For ScIn3O6 (R3), we search for the share of In replaced by Ga that gives a band gap of 2.331 eV, with a tolerance of 0.060 eV. The calculations use MS2 in GPAW 26.7.0. We did not relax the structures with the same method. They had already been relaxed with r2SCAN. Calculations are limited to this set: 0, 33.3, 66.7 and 100 %.

At 66.7 %, our first calculation gives 3.001 eV.

That is too high. One run does not tell us which way to go, so we make a second run at 0 %, which gives 2.370 eV. That is close enough to 2.331 eV, and the search ends after two runs.